The mean nearest-neighbour distance of TiNbCl6 (Fm-3m) is to be brought to 2.378 Å, within 0.003 Å, by choice of the pressure. Runs at several settings are calculated with PBE in CP2K. Only the settings 0, 1, 2 and 4 GPa can be used for the runs.

The first run is made at 0 GPa, and 2.409 Å is obtained.

It is known that pressure usually brings the atoms closer together. With the current value too high, the search was therefore moved to 2 GPa, which gave 2.378 Å.

The result lies close enough to the target, and no further runs are needed. In total, two runs were made.